### Which biaxial strain in its plane gives In2SeS (single layer) the wanted minimum direct gap

Using PySCF 2.15.1 with PBE, runs for In2SeS (single layer) at different values of biaxial strain in its plane are made until the minimum direct gap comes within 0.020 eV of 1.966 eV. Structures were relaxed beforehand with PBEsol. Available settings for the runs: -1.2, 0, +1.2 and +2.4 %, and no others.

The search starts at +1.2 %, which gives 1.709 eV. That is too low, and one run does not show which way to move, so a second run goes at 0 %. It gives 1.919 eV. Right direction, too short a step. Moving on to -1.2 % gives 1.966 eV. This meets the tolerance. Search finished.